Finding the biaxial strain in the (0001) plane that gives Mg3BiSb (P3m1) a chosen in-plane stress

Our goal: tune the biaxial strain in the (0001) plane until the in-plane stress of Mg3BiSb (P3m1) comes to -1.6 GPa, to within 0.2 GPa. Each run is a PBEsol calculation done in VASP. Keep in mind that runs are possible only at -1.6, -0.8, +0.8 and +1.6 %, and at no other setting.

The first run is at -0.8 %, and it gives -0.8 GPa.

Here the physics tells us where to go: more stretching needs more tensile stress. Our value is too high, so we step to -1.6 % and get -1.6 GPa.

This result is close enough to the target of -1.6 GPa, which ends the search.